Sought is the biaxial strain in the (001) plane that brings the density of ZrTi5N6 (C2/m) to 5.605 g/cm³, to within 0.010 g/cm³, as calculated with r2SCAN in VASP. Only the following settings are available: -2, -1, 0, +1 and +2 %.

Starting at 0 %, the result is 5.741 g/cm³. Here the value is too high. It is known that stretching a crystal usually lowers its density, so +2 % is chosen next. The run gives 5.598 g/cm³. This is within the tolerance, so the search ends here. Exactly 5.605 g/cm³ would lie near +1.90 %, interpolated between the runs.